**Finding a chosen shear modulus in one of the crystals of space group Pm that contain sulfur**

Search over 11 crystals of space group Pm that contain sulfur. Target shear modulus: 18.2 GPa within 1.0 GPa. Each candidate is a separate MACE-MPA-0 calculation in MACE 0.3.16. The mean nearest-neighbour distance of each candidate is known from earlier calculations. The table below lists them.

<table>
<tr><th>candidate</th><th>mean nearest-neighbour distance (Å)</th></tr>
<tr><td>MgCd5Se3S3</td><td>2.57</td></tr>
<tr><td>Sn2Pb2Te2SeS</td><td>3.01</td></tr>
<tr><td>Zr3Si4SnS2O14</td><td>1.76</td></tr>
<tr><td>Cd2Sn2SeS3</td><td>2.80</td></tr>
<tr><td>Zn2Cd2Se3S</td><td>2.49</td></tr>
<tr><td>Nb3V3S8</td><td>2.40</td></tr>
<tr><td>Li2Al2Se3S</td><td>2.32</td></tr>
<tr><td>Mn2ZnCdS4</td><td>2.41</td></tr>
<tr><td>MgHg5Se3S3</td><td>2.59</td></tr>
<tr><td>La8Se3S3N4</td><td>2.59</td></tr>
<tr><td>Ca4SeS3O12</td><td>1.75</td></tr>
</table>

For crystals of space group Pm that contain sulfur, earlier results link mean nearest-neighbour distance and shear modulus. A larger mean nearest-neighbour distance mostly means a lower shear modulus. The next candidate is chosen on that basis. The first candidate is MgCd5Se3S3. Its shear modulus comes out as 14.3 GPa. The result is below the target. Zn2Cd2Se3S has a smaller mean nearest-neighbour distance (2.49 Å) and is tried next. It gives 18.8 GPa. This is the crystal that was looked for. The search ends here.